**Search across crystals of space group C2/c for a given density**

Target: a density of 6.2 g/cm³, within 0.2 g/cm³, among 13 crystals of space group C2/c. Candidates are calculated sequentially with r2SCAN in the unnamed code.

Below, the candidates are listed together with their mean atomic mass, which is known beforehand.

```
candidate  mean atomic mass (u)
Cu6Sn5                    88.62
AuSbTe                   148.78
VAg3O4                    54.82
Ta2O5                     63.13
ScAsS2                    46.00
LaNbO4                    49.30
ScSbS2                    57.71
MgZnO2                    30.42
Sr2ZnPd2                  90.69
AgAuPt                   166.64
ScPS2                     35.01
YNbO4                     40.97
ScBiS2                    79.51
```

The search draws on a trend seen in earlier results for crystals of space group C2/c, where a higher mean atomic mass mostly comes with a higher density. First, AgAuPt is calculated, giving 16.7 g/cm³. Since the value is too high, YNbO4 is tried next because of its lower mean atomic mass of 40.97 u. Its result is 5.5 g/cm³. The last two results, joined by a straight line, indicate a mean atomic mass of around 48.82 u. The closest candidate still available is LaNbO4 (49.30 u). Its result is 5.9 g/cm³. Linear estimate for the mean atomic mass at the target: about 55.55 u. Nearest remaining candidate: VAg3O4, at 54.82 u, giving 6.3 g/cm³. As this falls within the tolerance, the search ends with this crystal after four runs.